# Which of the crystals that contain indium reaches the wanted minimum direct gap?

We search 11 crystals that contain indium for one with a minimum direct gap of 1.99 eV, within 0.05 eV, and calculate each candidate in turn with r2SCAN+D3(BJ) in GPAW 26.7.0.

Previous calculations supply the volume per atom for all candidates. We list them here.

| candidate | volume per atom (Å³) |
|---|---|
| In5BiS9 (Cm) | 23.077 |
| GaIn3S4 (Cm) | 25.048 |
| ZnIn2S4 (P6_3mc) | 22.591 |
| GaIn3S4 (Pm) | 24.928 |
| ScInTe3 (P3m1) | 34.433 |
| AlIn3As4 (Pmm2) | 26.508 |
| Al2InAs2P (I-4m2) | 23.419 |
| InCuI4 (C2/m) | 33.591 |
| GaInSe2 (R3m) | 26.766 |
| In2S3 (R-3m) | 22.255 |
| GaIn3Te4 (Pm) | 34.135 |

Earlier results for crystals that contain indium show that those with a larger volume per atom mostly have a smaller minimum direct gap. We use this to guide the choice.

We begin with ScInTe3 and obtain a minimum direct gap of 0.82 eV.

The value falls short, and In5BiS9 (volume per atom 23.077 Å³, which is smaller) comes next, giving 2.02 eV.

This crystal meets the target of 1.99 eV, so the search ends after two runs.